Setting the strain along [11-20] under uniaxial stress to reach a target transverse strain in BN (P6_3/mmc)

We sought the strain along [11-20] under uniaxial stress at which the transverse strain of BN (P6_3/mmc) reaches 0.083 %, within 0.020 %. The transverse strain was calculated with rev-vdW-DF2 in VASP 6.6.1. Only -2, -1, +1 and +2 % are available as settings for the runs.

We started at -2 %. This gives 0.169 %. The current result is too high. Because a crystal that is stretched in one direction usually shrinks across it, the search moved to -1 %, which gave 0.084 %. The target was 0.083 %, and this result is within the tolerance. The search ended after two runs.